**Screening crystals that contain potassium by maximum zone-centre phonon frequency without LO shift**

I searched 13 crystals that contain potassium for a maximum zone-centre phonon frequency without LO shift of 348 cm⁻¹, allowing 20 cm⁻¹. The calculations were made with PBE in the unnamed plane-wave code, one candidate after another.

The table below lists the volume per atom of each candidate, as known from earlier calculations.

| candidate | volume per atom (Å³) |
|---|---|
| KLaCr2O6 (P4/mmm) | 11.40 |
| KMgP (P4/nmm) | 25.38 |
| K2NaGaAs2 (Ibam) | 28.34 |
| KSn2BiO6 (C2/m) | 18.61 |
| KLaTi2O6 (Fm-3m) | 12.13 |
| K2PtF6 (P-3m1) | 16.08 |
| K2SnBr6 (Fm-3m) | 35.52 |
| KSn2BiO6 (Fm-3m) | 13.71 |
| KLaZrTiO6 (P2/m) | 13.27 |
| RbKCl2 (P4/mmm) | 35.21 |
| KAlF4 (I-4m2) | 16.78 |
| KInSe2 (I-42d) | 34.46 |
| KTaS3 (R3c) | 23.53 |

For crystals that contain potassium, earlier results indicate that the maximum zone-centre phonon frequency without LO shift is mostly lower where the volume per atom is larger. The choice of candidates followed this. I began with KSn2BiO6 (Fm-3m), whose maximum zone-centre phonon frequency without LO shift came out as 788 cm⁻¹. Since this exceeds the target, I turned to a crystal with a larger volume per atom, namely KMgP (25.38 Å³), and obtained 334 cm⁻¹. This is the crystal sought. The search took two runs in total.